The question is at which biaxial strain in the (001) plane the volume per atom of Al2NiCu (P4/mmm) comes to 12.61 Å³, within 0.02 Å³. It was answered by calculations with PBE using VASP. Runs are restricted to the settings -2, -1, 0, +1 and +2 %.

The search was begun at 0 %, where 12.68 Å³ was obtained. Because stretching a crystal usually gives it more volume, a value that is too high indicates on which side the next setting should lie. Accordingly, −1 % was tried, with a result of 12.60 Å³. The value agrees with the target of 12.61 Å³ within the tolerance, and the search was therefore stopped after two runs.